We want to know at which biaxial strain in the (001) plane the volume per atom of MgSb2O6 (P4_2/mnm) reaches 11.768 Å³, within 0.050 Å³. We answer this with PBE calculations in VASP 6.6.1. Runs are available at -1.5, 0, +1.5 and +3 % and at no other settings.

We begin at 0 % and obtain 11.646 Å³.

The value obtained so far is too low. Since stretching a crystal usually gives it more volume, the next run uses +1.5 %, which gives 11.901 Å³. Since 0 % and +1.5 % are neighbours among the available settings and the target of 11.768 Å³ lies between their results, there is nothing further to try. Neither result is within the tolerance. The nearer one belongs to 0 %, at 11.646 Å³. Interpolating linearly between them, the target would be met at roughly +0.7 %.